## Crystals with the antifluorite structure screened for a target minimum optical phonon frequency

Which of 11 crystals with the antifluorite structure has a minimum optical phonon frequency of 81 cm⁻¹, within 7 cm⁻¹? We calculate the minimum optical phonon frequency for one candidate at a time. Each run uses PET-OMAD-S in UPET 0.3.1.

We already have the mean atomic mass of each candidate. The table shows these values.

| candidate | mean atomic mass (u) |
|---|---|
| Li2Sn | 44.2 |
| K2Te | 68.6 |
| In2Sn | 116.1 |
| K2Se | 52.4 |
| Mg2Si | 25.6 |
| Ga2Pd | 82.0 |
| K2O | 31.4 |
| Rb2Se | 83.3 |
| Na2O | 20.7 |
| K2S | 36.8 |
| Al2Ru | 51.7 |

We know something about crystals with the antifluorite structure from earlier results. When their mean atomic mass rises, their minimum optical phonon frequency mostly falls. So a candidate with a higher mean atomic mass likely has a lower minimum optical phonon frequency.

We start with K2Te. The result is 103 cm⁻¹. The last result is too high. We therefore try Ga2Pd, whose mean atomic mass of 82.0 u is higher. This gives 161 cm⁻¹. The value for Ga2Pd is further from the target than before. The mean atomic mass alone does not decide the outcome. We keep searching. We are above the target. Next is In2Sn, with a higher mean atomic mass of 116.1 u. Its result is 86 cm⁻¹. This crystal meets the tolerance. The search ends after three runs.